## Finding the pressure at which ZnAlGaSe4 (I-4) has the desired electronic permittivity

This search concerns ZnAlGaSe4 (I-4): which pressure brings its electronic permittivity to 6.28, within 0.01? Each run is a calculation with r2SCAN in the unnamed plane-wave code. The available settings are limited to 0, 0.5, 1 and 2 GPa, and no runs can be made at other values.

The search begins at 0 GPa, with a result of 6.15. The first value, obtained at the extreme setting, falls short of the target. Only one side is left open, and the next run, with 0.5 GPa, gives 6.18.

Drawing a straight line through the last two results places the target at about 2.17 GPa. The run is made at 2 GPa, the nearest setting, and gives 6.28. Since this is within the tolerance, the search is closed, having taken three runs in total.